At what biaxial strain in the (001) plane does Rb2Pd3Se4 (Fddd) reach a strain normal to the plane of 0.6 %, to within 0.2 %? Calculations with PBEsol in Quantum ESPRESSO can settle this. Only the following settings are available for the runs: -1.5, -0.75, +0.75 and +1.5 %.

The run at −1.5 % is the starting point, and it yields 1.5 %.

At this point the result is too high. The physics helps here: a crystal that is stretched in a plane usually gets thinner across it. So −0.75 % is the sensible next step, and it returns 0.7 %.

The result is within the tolerance around the target, which ends the search after two runs.